Looking for a volume per atom of 14.4 Å³ within 0.3 Å³ among 11 crystals of space group Pmmm that contain molybdenum, calculating one candidate at a time with MACE-MPA-0 in MACE. Known mean atomic mass values for the candidates:

<table>
<tr><th>candidate</th><th>mean atomic mass (u)</th></tr>
<tr><td>NbCoRuMo</td><td>87.21</td></tr>
<tr><td>NbWMo2Ge8</td><td>87.47</td></tr>
<tr><td>TaMoB4</td><td>53.36</td></tr>
<tr><td>Ta2Al12WMo</td><td>60.34</td></tr>
<tr><td>MnNi2Mo</td><td>67.07</td></tr>
<tr><td>NbV2MoO8</td><td>34.89</td></tr>
<tr><td>NbMoB4</td><td>38.68</td></tr>
<tr><td>CoRuWMo</td><td>109.95</td></tr>
<tr><td>VMoB4</td><td>31.69</td></tr>
<tr><td>W3MoO12</td><td>52.47</td></tr>
<tr><td>Ti4TaAl9Mo2</td><td>50.45</td></tr>
</table>

Earlier work on crystals of space group Pmmm that contain molybdenum suggests a rule of thumb: where the mean atomic mass is higher, the volume per atom is mostly larger too. We follow it here.

1. The first run is TaMoB4, giving 9.0 Å³.
2. That falls short. Trying a higher mean atomic mass with NbWMo2Ge8 (87.47 u) gives 15.8 Å³.
3. Going by a linear estimate, the target sits at a mean atomic mass of about 80.45 u. We ran NbCoRuMo (87.21 u), the closest left, and got 14.6 Å³.

That matches 14.4 Å³ within the tolerance, so this is our crystal.